The minimum direct gap of TaNbO5 (Pmn2_1) is to be brought to 2.815 eV, within 0.020 eV, by varying the biaxial strain in the (010) plane. Each run is a PBEsol calculation in VASP. Runs are possible only at the following settings: -1.5, -0.75, 0, +0.75 and +1.5 %.

First run: 0 %, giving 2.717 eV. Since the value is too low and the direction is not yet known, the next run is at -1.5 %. It gives 2.924 eV.

By a straight line through the last two points, the target lies at about -0.71 %. -0.75 % is nearest and gives 2.820 eV. That is within the tolerance. The search stops here, after three runs.